Selecting crystals of three elements by formation energy

This entry searches 9 crystals of three elements for a formation energy of -3.22 eV/atom within 0.10 eV/atom. Each candidate is calculated in turn with PBE+U in VASP 6.6.1.

The table lists the volume per atom of every candidate, taken from earlier calculations.

```
candidate  structure  volume per atom (Å³)
V2Cr2O7         Ima2                 11.08
KMnF3           Imma                 15.35
NiBi3O6         P31c                 16.35
Eu2CuHg8      P4/mmm                 26.67
NaVO3           C2/c                 15.03
MnRe2O6     P4_2/mnm                 11.71
La4Mn3O10     I4/mmm                 13.25
TbVO4       I4_1/amd                 13.91
EuCr4Tl8      I4/mmm                 24.91
```

The candidates are crystals of three elements. Earlier results for crystals of three elements indicate that a larger volume per atom mostly comes with a higher formation energy, and this guides which candidate is tried.

The search begins with Eu2CuHg8, whose formation energy comes out at -0.26 eV/atom.

Above target, so a smaller volume per atom is needed. TbVO4, at 13.91 Å³, gives -3.21 eV/atom.

With this result the crystal meets the target of -3.22 eV/atom, after two runs in all.